Finding the biaxial strain in the (001) plane that gives NbMoSi2Ge2 (Pm) a chosen in-plane stress

At what biaxial strain in the (001) plane is the in-plane stress of NbMoSi2Ge2 (Pm) equal to 4.17 GPa, within 0.50 GPa? PET-OMat-S calculations in UPET give the answer. The available settings are -1.5, -0.75, +0.75 and +1.5 %, and no others can be run.

The search starts at +0.75 %, with a result of 2.25 GPa. The value so far is too low. Since more stretching needs more tensile stress, the next setting is +1.5 %. It gives 4.34 GPa. This meets the target of 4.17 GPa within the tolerance, and the search ends after two runs. Between the runs, the target of 4.17 GPa lies at about +1.439 %.